We screen 12 crystals that contain selenium for a maximum zone-centre phonon frequency without LO shift of 362 cm⁻¹, allowing 9 cm⁻¹, with sequential PET-OMat-S calculations in UPET.

Earlier calculations provide the mean nearest-neighbour distance of each candidate, listed in the following table.

```
candidate	structure	mean nearest-neighbour distance (Å)
Cd2Hg2Te2SeS	Pmm2	2.704
Ge5Se4S	R-3m	2.802
Y2Se3	Immm	2.858
V2CuAuSe4	P-6m2	2.413
PtGeTeSe	P4/mmm	2.775
Mg3Zn3SeS5	P3m1	2.396
BeCd2Se2S	Imm2	2.352
Mg5HgTeSe5	P3m1	2.627
Cu6Te2SeS3	P3m1	2.338
Sn2Pb6Te5Se3	Amm2	3.099
Mg2Zn2TeSe3	Fmm2	2.550
MgZnSe2	R-3m	2.710
```

The choice of candidates follows a trend seen in earlier results for crystals that contain selenium. In these, a larger mean nearest-neighbour distance usually comes with a lower maximum zone-centre phonon frequency without LO shift.

We start with PtGeTeSe and obtain a maximum zone-centre phonon frequency without LO shift of 150 cm⁻¹.

Since the result is too low, the next candidate has a smaller mean nearest-neighbour distance. BeCd2Se2S (2.352 Å) gives 464 cm⁻¹.

A straight line through the last two results puts the target at a mean nearest-neighbour distance of about 2.489 Å. Of the remaining candidates, Mg2Zn2TeSe3 comes closest (2.550 Å) and gives 284 cm⁻¹.

From a straight line through the two most recent results, the target corresponds to a mean nearest-neighbour distance of about 2.464 Å. The closest remaining crystal is V2CuAuSe4 (2.413 Å), with a result of 359 cm⁻¹.

This makes it the crystal sought, and the search stops here.